Using RPBE in Quantum ESPRESSO, the share of Mo replaced by Ta is varied until the mean nearest-neighbour distance of MoN (WC type) lies within 0.0030 Å of 2.2038 Å. Only the settings 0, 33.3, 66.7 and 100 % were available for the runs.

A first run is made at 0 % and gives 2.1925 Å.
With the first setting already at the limit of the range and its result too low, every remaining candidate lies on one side. Next in line is 66.7 %, with a result of 2.2191 Å.
The last two runs, joined by a straight line, point to about 28 %. The run is made at 33.3 %, the nearest available setting, with a result of 2.2048 Å.
Here the target of 2.2038 Å is met within the tolerance, after three runs in total.